Which biaxial strain in the (100) plane gives TiNbGe2 (Amm2) a density of 7.212 g/cm³? The tolerance is 0.010 g/cm³. Runs with PBEsol in the unnamed plane-wave code settle this. The permitted settings are -0.75, 0, +0.75 and +1.5 %. Runs at other settings are not possible.

Run one is at 0 %. It gives 7.335 g/cm³. It is known that stretching a crystal usually lowers its density. The value reached so far is too high. The next run therefore uses +1.5 %. Its result is 7.211 g/cm³.

With 7.211 g/cm³, the run at +1.5 % lies within the tolerance. The search is complete after two runs. Interpolating between the runs gives about +1.488 % for exactly 7.212 g/cm³.